### Finding a wanted bulk modulus within crystals of space group Im-3m

This search looked for a bulk modulus of 65 GPa, within 6 GPa, among 12 crystals of space group Im-3m. The bulk modulus was computed candidate by candidate with SevenNet-l3i5 in SevenNet. Each candidate's mean nearest-neighbour distance, as obtained in earlier calculations, is given in the following table.

```
candidate	mean nearest-neighbour distance (Å)
Te3Se	3.1019
Ti3Co5	2.5169
CsK3Br4	3.6018
Mn3AlNi4	2.5155
Fe5Mo3	2.5370
Cs3KBr4	3.7476
Y3AlF12	2.0221
Ba4Zr3HfO12	2.2905
Zr4Ni7Ge6	2.5194
Fe7Ru	2.4724
YAl3F12	1.8282
Mg4AgAu3	2.8688
```

The choice of candidates followed a trend seen in earlier results for crystals of space group Im-3m: where the mean nearest-neighbour distance was larger, the bulk modulus was mostly lower.

The search began with CsK3Br4, which gave 15 GPa. Since the value fell short of the target, Te3Se was chosen for its smaller mean nearest-neighbour distance of 3.1019 Å. Its result was 58 GPa. The last two results, joined by a straight line, pointed to a mean nearest-neighbour distance of about 3.0205 Å. Among the remaining crystals, Mg4AgAu3 was closest at 2.8688 Å, giving 78 GPa. After three runs, no crystal was found. The results and the search rule placed the mean nearest-neighbour distance of the wanted crystal between 2.8688 Å and 3.1019 Å, and none of the remaining candidates lay in that interval. The nearest value came from Te3Se, with 58 GPa.